This entry tracks a search over biaxial strain in the (110) plane for In2Ge2O7 (Fd-3m). The target is a density of 6.963 g/cm³ within 0.007 g/cm³, and each run uses r2SCAN in the unnamed plane-wave code. Only -1, -0.5, 0, +0.5 and +1 % are available as settings for the runs.

Starting point -1 % yields 7.077 g/cm³. With the value too high and the fact that stretching a crystal usually lowers its density, -0.5 % is the next setting to run. It yields 7.040 g/cm³. From the last two runs, a linear estimate gives roughly +0.54 %. The closest setting that can be run is +0.5 %, and it yields 6.967 g/cm³. Close enough to 6.963 g/cm³. Done after three runs.